For 12 crystals that contain indium, the question is which one has a maximum zone-centre phonon frequency without LO shift of 161.39 cm⁻¹, give or take 20.00 cm⁻¹. The maximum zone-centre phonon frequency without LO shift of each candidate is calculated in turn with PBEsol in the unnamed code. For each candidate, the table gives the mean atomic mass, which is known beforehand.

```json
[
  {"candidate": "YAl2InN4 (I-4m2)", "mean atomic mass (u)": 39},
  {"candidate": "AlGaIn2Sb4 (P-4m2)", "mean atomic mass (u)": 102},
  {"candidate": "Sc3GaInN5 (Imm2)", "mean atomic mass (u)": 39},
  {"candidate": "Ga3InN4 (P6_3mc)", "mean atomic mass (u)": 48},
  {"candidate": "MnInGe (P4/nmm)", "mean atomic mass (u)": 81},
  {"candidate": "Al2GaInO6 (R3)", "mean atomic mass (u)": 33},
  {"candidate": "Mg2InCuS4 (I-42m)", "mean atomic mass (u)": 44},
  {"candidate": "In2O3 (R-3c)", "mean atomic mass (u)": 56},
  {"candidate": "ScIn5N6 (P3m1)", "mean atomic mass (u)": 59},
  {"candidate": "In2Ir (antifluorite)", "mean atomic mass (u)": 141},
  {"candidate": "Al2GaInBN5 (R3m)", "mean atomic mass (u)": 32},
  {"candidate": "In2Cu (CdI2 type)", "mean atomic mass (u)": 98}
]
```

For crystals that contain indium, earlier results suggest that the maximum zone-centre phonon frequency without LO shift is mostly lower where the mean atomic mass is higher. Candidates are chosen with this in mind.

First in line is ScIn5N6, with a maximum zone-centre phonon frequency without LO shift of 626.45 cm⁻¹. That is too high, so a crystal with a higher mean atomic mass comes next: AlGaIn2Sb4, with 102 u. It gives 308.03 cm⁻¹. The result exceeds the target. Moving to a higher mean atomic mass, the next candidate is In2Ir (141 u), which gives 149.80 cm⁻¹. This is the crystal that was looked for, so the search ends here.